**Searching among crystals of space group P4/mmm that contain nitrogen for a prescribed shear modulus**

There are 10 crystals of space group P4/mmm that contain nitrogen to choose from, and the aim is a shear modulus of 191 GPa, within 4 GPa. Each candidate's shear modulus is computed separately at the PBEsol level in the unnamed plane-wave code. Previous calculations provide the formation energy for all of the candidates. These values are given below.

\begin{tabular}{lr}
\hline
candidate & formation energy (eV/atom) \\
\hline
ZrGeN2 & -0.64 \\
ScAlN2 & -1.54 \\
ZrCrN2 & -1.14 \\
HfNbV2N4 & -1.27 \\
ScTiN2 & -1.98 \\
Lu5Y2GaN8 & -1.62 \\
MgZr2BrN3 & -1.44 \\
ZrNbMo2N4 & -0.88 \\
ZrCrCN & -0.70 \\
Li5TiAs2N & -0.75 \\
\hline
\end{tabular}

In earlier results for crystals of space group P4/mmm that contain nitrogen, the formation energies and shear moduli have mostly moved in opposite directions, a higher formation energy usually meaning a lower shear modulus. The selection follows this pattern.

We begin with ZrCrCN, which gives 157 GPa. As the result falls short of the target, the next candidate should have a lower formation energy. ZrNbMo2N4, with -0.88 eV/atom, yields 88 GPa. That ZrNbMo2N4 moves the result away from the target indicates that the formation energy is only a partial guide. The search is continued. The next candidate, ScTiN2, has a lower formation energy, namely -1.98 eV/atom, since the last result was too low. Its value is 191 GPa. This is the crystal that was looked for, and no further candidates need be examined.